Which of 13 crystals of space group Pc has a minimum direct gap of 3.5 eV, within 0.1 eV? To answer this, the minimum direct gap of one candidate after another is calculated with r2SCAN in GPAW 26.7.0.

The table below gives the known mean atomic mass of every candidate.

| candidate | mean atomic mass (u) |
|---|---|
| ScIn3N4 | 55.7 |
| Mg2SiGeN4 | 25.7 |
| HfTiS4 | 59.1 |
| WMoO6 | 47.0 |
| Ga4SnSe7 | 79.2 |
| LuTaO4 | 70.0 |
| ZnCd2WN4 | 66.3 |
| Li2MgSnS4 | 35.6 |
| Pd2TeSeS2 | 80.6 |
| Zn2SiGeN4 | 35.9 |
| Li2ZnSnS4 | 40.8 |
| Zn2SiGeSb4 | 89.8 |
| Zn2SiGeP4 | 44.4 |

The search is guided by a trend seen in earlier results for crystals of space group Pc, where a higher mean atomic mass mostly comes with a smaller minimum direct gap.

We begin with Mg2SiGeN4, for which the calculation gives 4.4 eV. To bring the value down toward the target, we move to a higher mean atomic mass with Li2ZnSnS4, whose mean atomic mass is 40.8 u. Its result is 2.8 eV. A straight line through the last two results puts the target at a mean atomic mass of about 34.2 u. Of the candidates left, Li2MgSnS4 (35.6 u) comes nearest, and it gave 3.1 eV. No untried candidate has a mean atomic mass between 25.7 u and 35.6 u, which is the range that the results and the search rule point to. The nearest value found was 3.1 eV, for Li2MgSnS4. For this reason the search is closed without a match.